Matching a target band gap among crystals of three elements

Which of 11 crystals of three elements has a band gap of 0.856 eV, within 0.100 eV? The band gap is calculated for one candidate at a time with SCAN in GPAW 26.7.0. All calculations start from structures relaxed with r2SCAN+D3(BJ). Known beforehand is the mean atomic mass of every candidate:

```
candidate       mean atomic mass (u)
MgH2O2 (P-3m1)                 11.66
Hf3Se5S (R3)                  106.93
ZrPbBr6 (P312)                 97.23
Ga3InS4 (P3m1)                 56.53
SnPbI6 (R3)                   135.91
TiSeS (P3m1)                   52.97
Sn3Se2S4 (P-1)                 71.37
PtTeSe (P3m1)                 133.88
Mo4Te5Se3 (Pm)                104.89
Ge2CO2 (I-4m2)                 37.85
Ga4Se3S (P3m1)                 68.48
```

Among crystals of three elements, those with a higher mean atomic mass mostly have a smaller band gap. Earlier results show this. The search uses it. The first calculation, for Ga3InS4, gives 1.702 eV. That is too high. The next candidate has a higher mean atomic mass. It is Sn3Se2S4, at 71.37 u, and it gives 1.330 eV. The linear estimate from the last two results is a mean atomic mass of about 90.28 u. Among the remaining candidates, ZrPbBr6 is nearest, with 97.23 u. The result is 2.947 eV. This is a step away from the target, contrary to the rule of thumb. The mean atomic mass of ZrPbBr6 did not predict it well. The search continues. Since the value is too high, I chose PtTeSe, with a mean atomic mass of 133.88 u, which is higher. The result is 0.000 eV. This is below the target. A candidate with a lower mean atomic mass is needed, and Hf3Se5S (106.93 u) is chosen. It gives 0.871 eV. This crystal is the one sought. No further candidates need checking.